**Search among sheets that contain tellurium for a given ionisation energy**

Which of 12 sheets that contain tellurium has an ionisation energy of 5.649 eV, within 0.030 eV? The ionisation energy is calculated for one candidate at a time with PBE in the unnamed code.

For each candidate, the band gap has already been calculated. The values are as follows.

| candidate | band gap (eV) |
|---|---|
| Al7GaTe2Se2S4 | 1.480 |
| Sc2Sb2Te3SeS2 | 0.734 |
| ScSbTe2Se | 0.981 |
| As2Te3 | 0.577 |
| Bi4Te3Se3 | 0.869 |
| GaSbTe2Se | 0.698 |
| GaIn3Te2SeS | 1.273 |
| Bi4Te3O3 | 0.501 |
| Bi2Sb2Te2SeS3 | 0.424 |
| Sc2SnTe4 | 0.637 |
| BiAsTe2Se | 0.547 |
| HfTiSi2Te8 | 0.563 |

Earlier results for sheets that contain tellurium show that those with a larger band gap mostly have a higher ionisation energy. This guides the choice of candidate.

1. The first candidate is Bi4Te3O3, with an ionisation energy of 5.152 eV.
2. The result falls short of the target. The next candidate is therefore Bi4Te3Se3, whose band gap is larger at 0.869 eV, and it yields 5.653 eV.

That result is within the tolerance, and this crystal is therefore the one sought.